The band gap of ZrO2 (P4_2/mnm) depends on the biaxial strain in the (001) plane. We seek the setting that gives 3.27 eV, within 0.01 eV, using calculations with PBE in SIESTA. The search is restricted to the settings at which runs can be performed, namely 0, +1.2, +2.4 and +3.6 %.

A first calculation at +2.4 % gives a value of 3.32 eV. This value is too high. One run alone cannot show which way to go, so we next calculate at +3.6 %, with the result 3.27 eV. The result therefore meets the target within the tolerance. In total, two runs were needed.